Which of 12 crystals that contain sulfur reaches a density of 3.49 g/cm³, within 0.20 g/cm³? To answer this, I computed the density of one candidate at a time with SevenNet-l3i5 in SevenNet.

The table below gives the known mean atomic mass of every candidate.

```
candidate   structure  mean atomic mass (u)
NaYS2            R-3m                    44
Au8S            F-43m                   179
GePb5Se2S4       C2/m                   116
Zn5Cd2SeS6        R3m                    59
Mn2TeS            R3m                    67
CaSO4           F-43m                    23
K6SO5            P31m                    29
Sc4S3O3           R32                    32
Mg2Zn5SeS6        R3m                    46
WSO6             P4mm                    39
K3SO2              P3                    30
VCr4CuS8        F-43m                    41
```

I chose candidates using a trend seen in earlier results for crystals that contain sulfur: those with a higher mean atomic mass mostly also have a higher density.

The search opened with K3SO2, which yielded 2.15 g/cm³. The value falls short of the target. I therefore chose a candidate with a higher mean atomic mass, namely NaYS2 (44 u), and obtained 3.17 g/cm³. A straight line through the last two results puts the target at a mean atomic mass of about 48 u. Of the remaining candidates, Mg2Zn5SeS6 comes closest, at 46 u, and it gave 3.57 g/cm³. The crystal thus meets the criterion, and the search was complete after three runs.